At what share of P replaced by Sb does the longitudinal speed of sound of InP (zinc blende) reach 4.35 km/s, within 0.07 km/s? Calculations with MACE-MPA-0 in MACE 0.3.16 were used to find out. Calculations are available only at the following settings: 0, 25, 50, 75 and 100 %.

At 0 %, the starting point, the result is 4.86 km/s. The first run sat at one end of the available settings and its value came out too high. That leaves only the settings on one side, so the next run uses 50 %, which gives 3.83 km/s.

A straight-line estimate through the last two runs lands at about 25 %. Since 25 % is the nearest available setting, that was run next, giving 4.30 km/s. That is close enough to the target of 4.35 km/s, and the search ends.